Picking one of the films with (110) faces by its electron affinity

Among 9 films with (110) faces, we want one whose electron affinity is 4.546 eV, within 0.100 eV. The electron affinity comes from PBEsol+D3 calculations in SIESTA, one crystal at a time.

The table below shows the band gap for each candidate. These values come from earlier calculations.

```
candidate      crystal structure    film  band gap (eV)
AlAs(110)            zinc blende  16.2 Å           0.93
Zn2CdO3(110)              Cmc2_1  10.1 Å           0.92
ZnS(110)             zinc blende   9.6 Å           2.72
CdTe(110)            zinc blende  13.8 Å           1.38
RbI(110)               CsCl type  18.5 Å           3.31
RbCl(110)              CsCl type  11.0 Å           4.70
GaCuSe2(110)               I-42d   7.9 Å           1.28
In2Ge2O7(110)               C2/m  16.0 Å           1.40
Sn2IF3(110)                 Cmcm   8.1 Å           2.82
```

Which candidate comes next? For films with (110) faces, earlier results help. A larger band gap there mostly means a smaller electron affinity.

First we calculate GaCuSe2(110). Its electron affinity is 3.856 eV.

The result is too low, so we go to a smaller band gap. The next candidate is Zn2CdO3(110) (band gap 0.92 eV). We get 4.866 eV.

The linear estimate for the band gap is about 1.03 eV. No crystal left matches it exactly. AlAs(110) comes closest with 0.93 eV and gives 4.330 eV.

Result of the search: none. The wanted crystal should have a band gap above 0.92 eV and below 0.93 eV. This follows from the search rule and the results so far. But no candidate we have not yet tried is in that range. The closest we got was 4.330 eV, for AlAs(110).